Among 12 crystals that contain zirconium, we looked for a density of 3.8 g/cm³ to within 0.4 g/cm³, calculating one candidate at a time with PBEsol in GPAW. For each candidate, the mean atomic mass was known beforehand:

```
candidate     structure  mean atomic mass (u)
ZrSe2          P4_2/nmc                 83.06
Zr2HfTiO8            Pm                 44.73
ZrHf2NbO8         P-4m2                 55.76
ZrNi3          P6_3/mmc                 66.83
ZrW2        cubic Laves                152.97
Zr2TaC3          I4/mmm                 66.57
ZrTiTa12            R-3                165.04
ZrGeN2            P-6m2                 47.97
ZrSiO4             P321                 30.55
ZrTaSi2            Pmmm                 82.09
Zr2TiTaSi4         Pmmm                 65.45
ZrCu2Pd          P4/mmm                 81.18
```

Among crystals that contain zirconium, a higher mean atomic mass had mostly gone with a higher density in earlier results, and we chose candidates accordingly. For ZrTiTa12, the first candidate, the result was 15.3 g/cm³. Since the result was too high, we chose Zr2HfTiO8, with a lower mean atomic mass (44.73 u). Its result was 3.8 g/cm³. It was within the tolerance, so this crystal was the one sought and the search stopped.